Among 10 crystals of space group R-3m, we look for a formation energy of -0.63 eV/atom, give or take 0.10 eV/atom. The candidates are calculated one after another using PET-MAD-S 1.6 in UPET 0.3.1. We already have the mean atomic mass for all candidates, as listed below.

| candidate | mean atomic mass (u) |
|---|---|
| ZnHgSe2 | 106.0 |
| Mo3N2 | 63.2 |
| Sc3In2N5 | 43.5 |
| Y4AlN5 | 45.3 |
| Al2PtIr | 110.3 |
| LaY4N5 | 56.5 |
| PbBi | 208.1 |
| KLuF4 | 48.3 |
| BaSiF6 | 34.9 |
| HfTi3N4 | 47.3 |

For crystals of space group R-3m, earlier results suggest a simple guide: a higher mean atomic mass usually comes with a higher formation energy. The first candidate is LaY4N5, with a formation energy of -1.91 eV/atom. That is too low, so the next candidate should have a higher mean atomic mass: Al2PtIr, with 110.3 u. It gives -1.00 eV/atom. We need to go up, so we try a higher mean atomic mass: PbBi at 208.1 u, which gives 0.11 eV/atom. This search ends without a hit. The guiding rule, together with the three runs made, suggests a mean atomic mass somewhere from 110.3 u to 208.1 u, yet every candidate left to try sits outside that range. The nearest value came from Al2PtIr, at -1.00 eV/atom.